YScV2O8 (I-4): reaching a set in-plane stress by adjusting biaxial strain in the (001) plane

The question for YScV2O8 (I-4) is at which biaxial strain in the (001) plane its in-plane stress reaches 3.57 GPa, within 0.40 GPa. I am answering it with MS-PBEl calculations in VASP. For this question I am limited to the settings -1.5, -0.75, +0.75 and +1.5 %, and I cannot place runs between them.

My first calculation was at +0.75 %. The result is 2.00 GPa. The value so far was too low. Since more stretching needs more tensile stress, I moved to +1.5 %, on the side this points to, and obtained 3.84 GPa. This is within the tolerance, so I stopped the search after two runs.